The task is to find which of 16 crystals that contain lead has a transverse speed of sound of 2.855 km/s, within 0.070 km/s. We calculate the transverse speed of sound one candidate at a time with SevenNet-l3i5 in SevenNet 0.13.0. Below, the table shows the mean atomic mass already available for all candidates.

| candidate | structure | mean atomic mass (u) |
|---|---|---|
| Nb3SnPb2O9 | P4/mmm | 63.7 |
| ZrSnPb2O6 | P4/mmm | 72.0 |
| Mo3PbO8 | Immm | 51.9 |
| Pb7Se2S5 | C2/m | 126.3 |
| SrRu2PbO6 | Pmn2_1 | 59.3 |
| Ti2SnPb3O9 | P4mm | 65.3 |
| LaAuPb | P6_3mc | 181.0 |
| MgPbSeS | P4/mmm | 85.6 |
| ZnPb5Se2S4 | C2/m | 115.6 |
| CaMg4PbS6O24 | P-3 | 25.6 |
| SnPbBi2O6 | R-3 | 84.0 |
| Li2PbTeO6 | R3 | 44.5 |
| Sr2TiPbO6 | P4mm | 52.6 |
| MgCdPb2Sb4 | I-4 | 129.8 |
| YTaPb2S6 | C2/m | 87.7 |
| ScNbPb2O6 | Amm2 | 64.8 |

Earlier results for crystals that contain lead show that a higher mean atomic mass mostly goes with a lower transverse speed of sound. This guides the choice of the next candidate. We start with YTaPb2S6, which gives 1.821 km/s. The result falls short of the target. We move to a lower mean atomic mass and take CaMg4PbS6O24 (25.6 u), which yields 3.152 km/s. Fitting a straight line to the last two points gives a mean atomic mass of roughly 39.5 u. Of the remaining crystals, Li2PbTeO6 comes closest at 44.5 u. It yields 3.061 km/s. The linear estimate from the last two results points to a mean atomic mass near 87.3 u. We take MgPbSeS (85.6 u), the nearest of those left, and get 2.268 km/s. From the last two results, a linear estimate gives a mean atomic mass of about 55.2 u. The closest candidate left is Sr2TiPbO6 (52.6 u), which gives 2.249 km/s. Contrary to the guiding rule, Sr2TiPbO6 lands further from the target. The mean atomic mass does not decide the outcome alone, and we go on. To raise the value, we pick a crystal with a lower mean atomic mass, Mo3PbO8 at 51.9 u. It gives 2.872 km/s. With 2.872 km/s, Mo3PbO8 satisfies the target of 2.855 km/s. We stop after six runs.